Which of 12 crystals that contain sulfur has a minimum direct gap of 1.326 eV, within 0.060 eV? To answer this, the minimum direct gap is calculated for one candidate at a time with TPSS in Quantum ESPRESSO. All crystal structures were relaxed beforehand with r2SCAN. The search is guided by the mean atomic mass, known for all candidates and given below.

```json
[
  {"candidate": "BeS", "structure": "zinc blende", "mean atomic mass (u)": 20.5},
  {"candidate": "CdS", "structure": "P6_3mc", "mean atomic mass (u)": 72.2},
  {"candidate": "ZrTiS4", "structure": "C2/m", "mean atomic mass (u)": 44.6},
  {"candidate": "K2LiVS4", "structure": "Fddd", "mean atomic mass (u)": 33.0},
  {"candidate": "CdZnS2", "structure": "R3m", "mean atomic mass (u)": 60.5},
  {"candidate": "Cs2LiVS4", "structure": "Fddd", "mean atomic mass (u)": 56.5},
  {"candidate": "K2S3", "structure": "Cmc2_1", "mean atomic mass (u)": 34.9},
  {"candidate": "KIrS2", "structure": "P-3m1", "mean atomic mass (u)": 73.9},
  {"candidate": "KLaSiS4", "structure": "P2_1/m", "mean atomic mass (u)": 47.8},
  {"candidate": "CdS", "structure": "wurtzite", "mean atomic mass (u)": 72.2},
  {"candidate": "Rb2TiCu2S4", "structure": "P4_2/mcm", "mean atomic mass (u)": 52.7},
  {"candidate": "Rb2S3", "structure": "Cmc2_1", "mean atomic mass (u)": 53.4}
]
```

For crystals that contain sulfur, previous results indicate that the mean atomic mass and the minimum direct gap tend to move in opposite directions, a higher mean atomic mass mostly accompanying a smaller minimum direct gap. The next candidate is chosen with this in mind.

The search starts with Rb2S3, which gives 1.651 eV. This is too high, so the next candidate has a higher mean atomic mass: Cs2LiVS4, with 56.5 u. It gives 1.786 eV. The value for Cs2LiVS4 departs from the target, contrary to expectation from its mean atomic mass. Other factors play a part, and the search proceeds. Since the result exceeds the target, CdZnS2 is chosen next for its higher mean atomic mass of 60.5 u. Its value is 1.521 eV. The value is too high. A crystal with a higher mean atomic mass is taken next, CdS (P6_3mc) (72.2 u), and gives 1.314 eV. This crystal matches the target within the tolerance and is the one sought.